A value of the strain along [010] under uniaxial stress is sought for which TaNbW2Mo2 (Amm2) has a mean nearest-neighbour distance of 2.7097 Å, within 0.0010 Å. The mean nearest-neighbour distance is calculated with PBEsol using VASP. The available settings are restricted to -2, -1, 0, +1 and +2 %.

A first calculation is made at -2 %, with the result 2.7198 Å. The first run was made at an extreme of the available settings, and the value obtained was too high. Only the settings on one side therefore remain, and 0 % is taken next. It gives 2.7165 Å. The change was in the right direction but too small. A run further on, at +1 %, gives 2.7093 Å. With this result inside the tolerance, the search is complete after three runs.